Sought: one of 10 crystals of two elements with a maximum atomic spin moment of 1.20 μB, within 0.07 μB. Candidates are calculated one at a time with revPBE in the unnamed plane-wave code.

Earlier calculations provide the mean nearest-neighbour distance listed below for each candidate.

```
candidate           mean nearest-neighbour distance (Å)
FeAu7 (Im-3m)                                    2.8515
CoRu (R-3m)                                      2.6014
CoPd (R-3m)                                      2.6659
FeIr3 (Cu3Au type)                               2.7159
CoRh (R-3m)                                      2.6146
Au7Mo (Im-3m)                                    2.8858
CrN (rock salt)                                  2.0920
CoIr (R-3m)                                      2.6183
TiSi2 (fluorite)                                 2.5900
MoO2 (rutile)                                    2.0237
```

Earlier results for crystals of two elements show that a larger mean nearest-neighbour distance mostly goes with a larger maximum atomic spin moment. This guides the choice of candidates.

First candidate: FeIr3. Its maximum atomic spin moment comes out as 2.91 μB. Too high. Next is a crystal with a smaller mean nearest-neighbour distance: CrN, at 2.0920 Å. It gives 2.27 μB. This is too high, so the next candidate has a smaller mean nearest-neighbour distance: MoO2, with 2.0237 Å. It gives 1.17 μB. That is close enough to the target, and this crystal is the one looked for.